We want to find the biaxial strain in the (0001) plane at which Al2Ga4As3N3 (P3m1) has a volume per atom of 15.7 Å³, allowing a tolerance of 0.1 Å³. The calculations use PET-MAD-S 1.6 in UPET. The calculations are restricted to the following settings: -3, -2, -1 and 0 %.

The first run, at -2 %, gives 15.9 Å³.

Because stretching a crystal usually gives it more volume, a result that is too high tells us which side of the range to try next. We therefore choose -3 % and obtain 15.7 Å³.

This is within the tolerance, and the search ends with two runs in total.